The task: find one of 8 crystals of the CdI2 type whose Fermi velocity is 3.698 ×10⁵ m/s, within 0.050 ×10⁵ m/s. We calculate candidates one by one with r2SCAN+D3(BJ) in VASP 6.6.1. We already know the volume per atom of every candidate from earlier calculations. Here they are.

```
candidate  volume per atom (Å³)
TiTe2                    26.982
MgSe2                    22.074
TaO2                     12.468
VS2                      16.832
HfTe2                    30.704
RuSe2                    19.258
ZrTe2                    30.733
IrTe2                    24.218
```

Earlier results for crystals of the CdI2 type show that those with a larger volume per atom mostly have a higher Fermi velocity. We use this to guide the choice. We start with ZrTe2. The result is 3.937 ×10⁵ m/s. Too high. HfTe2 has a smaller volume per atom, 30.704 Å³. Its result is 3.666 ×10⁵ m/s. That matches the target of 3.698 ×10⁵ m/s, and we stop here after two runs.